Goal: a Drude plasma energy of 8.88 eV for Ru (hcp), within 0.01 eV, by varying the shear strain between [11-20] and [1-100]. All runs use r2SCAN in the unnamed plane-wave code. Each run must use one of the following settings: 0, +2.25, +4.5 and +6.75 %.

A first run at 0 % yields 9.01 eV. The first run was made at an end of the range, and its value exceeds the target. This leaves settings on one side only, and +4.5 %, run next, gives 8.93 eV. The linear estimate from the last two runs is about +7.3 %. The next run uses the nearest available setting, +6.75 %, and gives 8.88 eV. With this result inside the tolerance, the search for 8.88 eV is complete.

For reference, the runs described above are listed below in the order they were carried out.

```
strain (%)  Drude plasma energy (eV)
0                               9.01
4.5                             8.93
6.75                            8.88
```